Matching a set substitution energy within point defects in crystals that contain nitrogen

Which of 13 point defects in crystals that contain nitrogen has a substitution energy of 4.24 eV, within 0.30 eV? The substitution energy is calculated for one candidate at a time with PBE in VASP 6.6.1.

The change in volume per atom of each candidate is known from previous calculations:

| candidate | crystal structure | defect | change in volume (%) |
|---|---|---|---|
| Sc3GaN4 | Pmm2 | Cd-doped, cell of 32 atoms | 1.9 |
| ZrHfTiN3 | P3m1 | V-doped, cell of 24 atoms | -0.6 |
| LiZnN | half-Heusler | Hg-doped, cell of 48 atoms | 4.7 |
| LaNiBN | P4/nmm | Zn-doped, cell of 32 atoms | 1.2 |
| Zr2TiN3 | P2/m | Pb-doped, cell of 24 atoms | 3.3 |
| YAlInN3 | P3m1 | Si-doped, cell of 24 atoms | 10.6 |
| ScGaN2 | R-3m | Al-doped, +1% biaxial strain in the (0001) plane, cell of 28 atoms | -0.3 |
| GaAlN2 | C222 | Pb-doped, −0.5% biaxial strain in the (110) plane, cell of 32 atoms | 2.9 |
| GaN | zinc blende | Pb-doped, cell of 54 atoms | 2.3 |
| K2PH4N | Pm | Rb-doped, cell of 32 atoms | 2.0 |
| TiNb2MoN4 | P-6m2 | Bi-doped, cell of 32 atoms | 3.9 |
| YSc2AlN4 | P2/m | Zr-doped, cell of 32 atoms | -1.7 |
| MgSiN2 | R-3m | In-doped, cell of 28 atoms | 4.9 |

For point defects in crystals that contain nitrogen, previous results link a larger change in volume per atom to a higher substitution energy in most cases, which informs the next choice.

1. Starting with Pb-doped GaAlN2 gives a substitution energy of 6.34 eV.
2. To bring the value down, Zn-doped LaNiBN is taken next, with a smaller change in volume per atom of 1.2 %. It gives 1.18 eV.
3. The straight line through the last two results reaches the target at a change in volume per atom of about 2.2 %, and Pb-doped GaN (2.3 %) is closest among those left. It gives 4.24 eV.

The target value 4.24 eV is met by this crystal, and the search stops.